Among 11 crystals of three elements, the goal is a transverse speed of sound of 1.82 km/s, within 0.08 km/s. Candidates are calculated individually with PBE+D3(BJ) using GPAW.

The volume per atom values below come from earlier calculations, one for each candidate.

| candidate | structure | volume per atom (Å³) |
|---|---|---|
| LaSnPb2 | P4/mmm | 28.470 |
| Ga2AsP | P-4m2 | 21.864 |
| Al3As2P | P3m1 | 21.947 |
| Al3AsP2 | I-4m2 | 21.107 |
| Ga4AsP3 | P-43m | 21.247 |
| Ga4As3P | P-43m | 22.503 |
| GaCuS2 | P4/mmm | 15.517 |
| GaIn3P4 | P-43m | 24.158 |
| Mg2AsBr | R3m | 27.902 |
| GaB3P4 | P-43m | 13.597 |
| Al2AsP | R3m | 21.519 |

Earlier results show that, for crystals of three elements, those with a larger volume per atom mostly have a lower transverse speed of sound. The choice of candidates follows this.

The first candidate, LaSnPb2, gives 1.67 km/s. This is too low. Going to a smaller volume per atom leads to Mg2AsBr, at 27.902 Å³, which gives 1.85 km/s. So this is the one, and the search ends after two runs.